# How the pressure must be set to reach the wanted minimum direct gap in Cd3Te2Se (P3m1)

The minimum direct gap of Cd3Te2Se (P3m1) is to be brought to 1.156 eV, within 0.007 eV, by choosing the pressure. Each run is an HSE06@PBE calculation in GPAW. All structures were first relaxed using LDA. The available settings are 0, 1.5, 3, 4.5 and 6 GPa. Runs cannot be performed anywhere else.

Run 1 at 0 GPa: 1.074 eV. Since the first run was already at an end of the range and came out too low, all remaining settings lie on one side. 3 GPa is next and gives 1.160 eV. This is within the tolerance of the target, so the search ends here.